Which biaxial strain in the (001) plane gives Fe7Co (Im-3m) a volume per atom of 11.811 Å³, within 0.020 Å³? To find out, we ran EAM calculations in LAMMPS at several settings. The calculations are restricted to the following settings: -2, -1, 0, +1 and +2 %.

Starting at 0 %, we obtain 11.641 Å³. With the value too low, the choice of the next setting follows from the fact that stretching a crystal usually gives it more volume. Accordingly, +1 % is tried next, and it yields 11.722 Å³.

From a straight line through the latest two values, the target falls at roughly +2.1 %. Running the nearest setting, +2 %, gives 11.799 Å³. The result is close enough to the target of 11.811 Å³, and the search stops after three runs.